This search looks for the biaxial strain in the (0001) plane that gives BaPb3 (R-3m) a density of 9.11 g/cm³, allowing 0.02 g/cm³. All runs are done in VASP with r2SCAN. The settings at which a run can be performed are -1.6, -0.8, 0, +0.8 and +1.6 %, and no intermediate values are available.

The search starts at 0 %, which gives 9.22 g/cm³.

With the result too high, the search turns to the side indicated by physics: stretching a crystal usually lowers its density. Accordingly, +1.6 % is run next and returns 9.01 g/cm³.

By a linear estimate through the last two points, the target lies at about +0.84 %. The next run uses +0.8 % and yields 9.11 g/cm³.

The result matches 9.11 g/cm³ within the tolerance. The search ends here.